The question is which of 10 crystals of two elements has a mean nearest-neighbour distance of 2.37 Å, within 0.03 Å. The mean nearest-neighbour distance is calculated with PET-MAD-S 1.6 in UPET, one candidate at a time.

The table lists the known mean atomic mass for each candidate.

| candidate | structure | mean atomic mass (u) |
|---|---|---|
| InAg3 | Cu3Au type | 110 |
| Ge3C | P-4m2 | 57 |
| RuSe2 | rutile | 86 |
| Si5C3 | R3m | 22 |
| PdPt | P4/mmm | 151 |
| InTl | Fd-3m | 160 |
| CaBr2 | Pnnm | 67 |
| Si5Ge | Amm2 | 36 |
| TiAs2 | Pnnm | 66 |
| ZrGe | Cmcm | 82 |

Among crystals of two elements, a higher mean atomic mass mostly goes with a larger mean nearest-neighbour distance, at least in earlier results. That is a useful guide here. Starting with Si5C3, the result is 1.88 Å. With the last result too low, CaBr2 follows (mean atomic mass 67 u, which is higher), and it gives 2.90 Å. A straight line through the last two results puts the target at a mean atomic mass of about 44 u. Of those left, Si5Ge comes nearest (36 u), and it gives 2.36 Å. Close enough: this is the crystal that was wanted.